A target minimum direct gap for NiO2 (P-3m1) and the biaxial strain in the (0001) plane that yields it

Which biaxial strain in the (0001) plane gives NiO2 (P-3m1) a minimum direct gap of 1.01 eV? A result within 0.01 eV counts as a hit. Runs are made with PBE+D3(BJ) in the unnamed code. Settings in between cannot be run. The allowed settings are -1.5, -0.75, 0, +0.75 and +1.5 %.

The first run is at -0.75 %. It gives 1.12 eV. The result is above the target. We do not yet know the direction. A second run at +0.75 % gives 1.05 eV. A straight line through the last two runs reaches the target at about +1.61 %. The nearest available setting is +1.5 %. It gives 1.02 eV. The value lies within the tolerance. We stop after three runs.